Calculations with rigid-ion Morse, run in LAMMPS 22 Jul 2025, can tell us at which biaxial strain in the (001) plane the volume per atom of SnSiO4 (F222) comes to 17.89 Å³, within a tolerance of 0.02 Å³. Only the following settings can be computed: -3, -2, -1 and 0 %.

Starting at -1 %, the calculation returns 18.06 Å³.

With the current result too high, physics offers a clear hint: stretching a crystal usually gives it more volume. Following that hint, the search moves to -3 %, which gives 17.73 Å³.

Drawing a straight line through the two most recent results points to about -2.0 %. We take the closest setting, -2 %, and get 17.90 Å³.

This is close enough to the target of 17.89 Å³, so the search stops after three runs.